## The biaxial strain in the (110) plane at which Sr2HfTiO6 (I4/m) attains a prescribed band gap

For Sr2HfTiO6 (I4/m), the biaxial strain in the (110) plane is sought at which the band gap equals 2.952 eV within a tolerance of 0.008 eV. The calculations use PBEsol+U in SIESTA 5.4.2. At settings other than 0, +1, +2 and +3 %, no runs could be done.

The first run, at 0 %, gives 3.012 eV. Since the search began at an end of the range and the result there is too high, only one side of the range is left to examine. The calculation at +2 % gives 2.907 eV. A straight line fitted through the two latest points meets the target near +1.1 %. The closest setting available, +1 %, yields 2.957 eV. The deviation from the target is now within the tolerance, and the search is concluded.